Here we search for the biaxial strain in the (001) plane that gives ZnO (P4/mmm) a mean nearest-neighbour distance of 1.9488 Å, within 0.0030 Å, using rev-vdW-DF2 in VASP. Keep in mind that runs can be done at -3, -2, -1 and 0 % and nowhere in between.

A first run at -1 % gives 1.9885 Å. The value is too high. Since stretching a crystal usually moves its atoms apart, the next setting to try is -3 %, which gives 1.9484 Å. This is within the tolerance, so the search stops here. Between the runs, exactly 1.9488 Å would lie at about -2.98 %, by interpolation.